At which biaxial strain in the (10-10) plane does the band gap of CaSb2O6 (P-31m) come to 2.76 eV, within 0.01 eV? This is determined here with PBEsol calculations carried out in VASP 6.6.1. Only the settings 0, +0.8, +1.6 and +2.4 % are available for the runs.

The first calculation, at +0.8 %, gives 2.78 eV. The result so far is too high, but with only one point the direction of change is not yet known. A second run at 0 % gives 2.81 eV.

Drawing a straight line through the last two runs places the target near +1.33 %. The closest setting that can be used is +1.6 %, and there the result is 2.75 eV. This result lies close enough to the target, so no further runs are needed.

The following table gathers the runs described above and gives them in the order in which they were done.

```
strain (%)  band gap (eV)
0.8                  2.78
0                    2.81
1.6                  2.75
```